### Finding a target change in volume per atom among point defects in crystals that contain hafnium

We look for a crystal with a change in volume per atom of -1.952 %, allowing 0.100 %, among 9 point defects in crystals that contain hafnium. One candidate at a time is calculated with PBE+D3(BJ) in GPAW. The following table collects the distance to the site's neighbours of the candidates from earlier calculations.

```
candidate  crystal structure                                            defect  mean distance to neighbours (Å)
Hf2Se3S                 P3m1                        As-doped, cell of 24 atoms                           2.6504
Hf2TeSe2S               P3m1                                          11.1% Cl                           2.7053
HfS2               CdI2 type   5.56% N, +3% biaxial strain in the (0001) plane                           2.0646
HfS3                  P2_1/m  16.7% I, +1.5% biaxial strain in the (001) plane                           2.5628
Hf3Se2S4                  Cm                        Bi-doped, cell of 27 atoms                           3.0293
Hf5Se2S8               P-3m1                         I-doped, cell of 45 atoms                           2.9478
ZrHf2SnS8               P2/m                        Bi-doped, cell of 24 atoms                           2.6919
Hf4TeSe6S                 Pm                        Cl-doped, cell of 24 atoms                           2.6713
HfPtTeSe3               P3m1   16.7% P, −1% biaxial strain in the (0001) plane                           2.4031
```

Within point defects in crystals that contain hafnium, the change in volume per atom has mostly been larger where the distance to the site's neighbours is larger, according to earlier results. This rule, limited to point defects in crystals that contain hafnium, steers the choice of candidates.

The first candidate is Cl-doped Hf4TeSe6S, with a change in volume per atom of -0.824 %. That is too high, so the next candidate has a smaller distance to the site's neighbours: HfPtTeSe3 with 16.7% P, with 2.4031 Å. It gives -1.347 %. The last two points, on a straight line, reach the target at a distance to the site's neighbours near 2.0928 Å. The nearest candidate still untried is HfS2 with 5.56% N (2.0646 Å), which gives -1.929 %. This is close enough to -1.952 %, so this crystal is the answer to the search.